Our goal is a crystal with a density of 4.74 g/cm³, allowing 0.30 g/cm³ either way. There are 12 crystals that contain nitrogen to choose from, and each calculation, done with PET-MAD-S 1.6 in UPET, covers one of them.

We already know the mean atomic mass of every candidate, as listed below.

| candidate | structure | mean atomic mass (u) |
|---|---|---|
| Ta3Nb3C2N | P3 | 95.5 |
| Zr2Ti2NbN5 | C2/m | 44.1 |
| ZrTaCN | R3m | 74.5 |
| TaNbN2 | Pc | 75.5 |
| Zr2Hf2NbC3N2 | Imm2 | 69.6 |
| BeAgN | P2_1/c | 43.6 |
| Ta2N | I4_1/amd | 125.3 |
| AlGa3PN3 | Cm | 38.6 |
| GaIn6As5N2 | R3m | 82.9 |
| ZrHf4C4N | Imm2 | 86.7 |
| Ta2CN | P3m1 | 97.0 |
| YSc4AlN6 | P2/m | 31.6 |

This trend holds for crystals that contain nitrogen in earlier results: a higher mean atomic mass mostly comes with a higher density. It helps us decide which candidate to try.

We start with ZrHf4C4N, which gives 11.56 g/cm³.

That's above the target. Next is YSc4AlN6, whose mean atomic mass is lower at 31.6 u, and it gives 4.60 g/cm³.

This crystal meets the target, and we have found it after two runs.